Which of 12 crystals of four elements has an elastic constant C33 of 54 GPa, within 10 GPa? To answer this, I calculated the elastic constant C33 of one candidate after another with PET-OMat-S in UPET 0.3.1.

From earlier calculations, I have the following values of volume per atom for the candidates.

\begin{tabular}{lrr}
\hline
candidate & structure & volume per atom (Å³) \\
\hline
Sn4Te2SeS & P4/mmm & 29.844 \\
ZrNbCN & P3m1 & 11.806 \\
AlBPN & P3m1 & 11.649 \\
Nb4MoCN4 & R3m & 11.035 \\
Sr2GaAsN4 & P4mm & 14.558 \\
TiZnNiCu & P4mm & 13.348 \\
Ca10As5Br4Cl & R-3m & 28.600 \\
La2Pt3Ru3B4 & P6/mmm & 14.200 \\
Al5GaP2N4 & P31m & 13.734 \\
TiCuPtW & P4mm & 14.929 \\
MnAl2Pt4Ru & R-3m & 15.012 \\
NaLiAg2Se2 & P4mm & 20.887 \\
\hline
\end{tabular}

Among crystals of four elements, a larger volume per atom has mostly gone with a lower elastic constant C33 in earlier results, and I chose candidates accordingly.

1. The first candidate is Nb4MoCN4, whose elastic constant C33 comes out as 370 GPa.
2. The value is above the target. Moving to a larger volume per atom, I calculated Ca10As5Br4Cl, whose volume per atom is 28.600 Å³, and found 47 GPa.

The calculation for Ca10As5Br4Cl gives 47 GPa, which meets the target of 54 GPa.